Search among crystals that contain sodium by minimum direct gap

Calculations with PBEsol in VASP 6.6.1, done for one candidate at a time, are used to find which of 15 crystals that contain sodium has a minimum direct gap of 5.20 eV, within 0.20 eV. Below, each candidate appears with its known mean atomic mass.

| candidate | mean atomic mass (u) |
|---|---|
| NaLaW2Se8 (I-4) | 97 |
| NaLiTa2O6 (Fm-3m) | 49 |
| Na3LuCdSe4 (P-43m) | 75 |
| NaBiS2 (R-3m) | 74 |
| Na3LiBr4 (P-43m) | 49 |
| NaBiO3 (R3c) | 56 |
| Na2SO4 (Fddd) | 20 |
| Na2LiInF6 (Fm-3m) | 28 |
| Na2Zn2CS (P4mm) | 37 |
| NaBiTe2 (R3m) | 122 |
| NaV2HO6 (R3) | 22 |
| NaCSN (Pbcm) | 20 |
| NaAlH2CO5 (Imma) | 14 |
| NaLiSb2Se4 (Pmm2) | 74 |
| Na2PHO4 (P2_1) | 18 |

Guiding the choice is a trend seen in earlier results for crystals that contain sodium: a higher mean atomic mass mostly goes with a smaller minimum direct gap. A first calculation, for NaCSN, yields a minimum direct gap of 4.13 eV. The next candidate, NaAlH2CO5, has a lower mean atomic mass (14 u), as the last result was too low. It gives 5.17 eV. This is the crystal that was looked for, and the search ends here.